At which biaxial strain in the (001) plane does the density of NiSi (Pnma) reach 6.016 g/cm³, within 0.009 g/cm³? PBEsol calculations in VASP 6.6.1 are used to find out. Only -1.6, -0.8, 0, +0.8 and +1.6 % can be used as settings for the runs.

The search begins at 0 %, with a result of 6.103 g/cm³. The value so far is too high. Since stretching a crystal usually lowers its density, the next run uses +1.6 %, which gives 6.016 g/cm³. This is within the tolerance, so the search ends after two runs.